# Identifying a crystal with the target band gap among crystals of space group Pmn2_1 that contain tellurium

Which of 8 crystals of space group Pmn2_1 that contain tellurium has a band gap of 1.334 eV within 0.030 eV? The band gap is calculated with PBE in Quantum ESPRESSO, one candidate at a time. The formation energy of each candidate, known from earlier calculations, is listed below.

```
candidate,formation energy (eV/atom)
CdPbTe2,-0.34
MgMnTe2,-0.48
CuAgAs2Te2,0.00
MgZnTe2,-0.65
RuTeSe,-0.31
ZnCdTe2,-0.44
MgCdTe2,-0.66
In2TeS,-0.36
```

Previous results for crystals of space group Pmn2_1 that contain tellurium link a higher formation energy mostly to a smaller band gap, and the choice is based on this. First, ZnCdTe2 is calculated, giving 0.718 eV. A lower formation energy should raise the result, so MgCdTe2 (−0.66 eV/atom) is calculated next, giving 1.343 eV. This crystal matches the target of 1.334 eV within tolerance and is the one sought, found after two runs.